For MoSe2 (single layer), the aim was to find the share of Se replaced by S at which the mean nearest-neighbour distance reaches 2.457 Å, to within 0.004 Å. The calculations were made with GFN1-xTB in tblite. The calculations can only be carried out at 0, 16.7, 66.7, 83.3 and 100 %, so the answer is limited to these settings.

The starting point was 16.7 %, where the result was 2.519 Å.

Since the value was too high and the direction was not yet known, I made a second run at 83.3 %, obtaining 2.469 Å.

A linear estimate from the last two runs places the target at about 99 %. I ran the nearest available setting, 100 %, and obtained 2.460 Å.

As this is within the tolerance, no further runs were needed. The search took three runs in total.